# Tuning the band gap of GaN (wurtzite) by biaxial strain in the (0001) plane

The band gap of GaN (wurtzite) is to reach 1.911 eV, within 0.006 eV, by a suitable choice of biaxial strain in the (0001) plane. Calculations with LDA in PySCF find it. A separate method, PBEsol, was used to relax the structures first. Only the settings -1.5, -0.75, 0, +0.75 and +1.5 % can be used for runs.

We begin at +1.5 % and obtain 1.728 eV. An end setting was used first and its value is too low. Only one side is left to search, and 0 % comes next, with 1.891 eV. The last step went the right way but not far enough, so the next run is at −0.75 %, further on. It gives 1.922 eV. The search ends without a match: −0.75 % and 0 % are neighbouring settings whose results bracket 1.911 eV, yet both miss the tolerance. Closest is −0.75 % (1.922 eV). Linear interpolation places 1.911 eV at about −0.48 %.